The aim here is to find the biaxial strain in the (010) plane that gives TaNO (P2_1/c) a volume per atom of 10.750 Å³, within 0.020 Å³. All runs use PET-OMat-S, in UPET 0.3.1. Values can be obtained at -0.8, 0, +0.8 and +1.6 %, but not in between.

The search starts at 0 %. This gives 10.870 Å³. The next run uses -0.8 % and gives 10.762 Å³. This choice follows from the last result, which was too high, and from the fact that stretching a crystal usually gives it more volume. With this, the target is reached. Two runs were needed in total.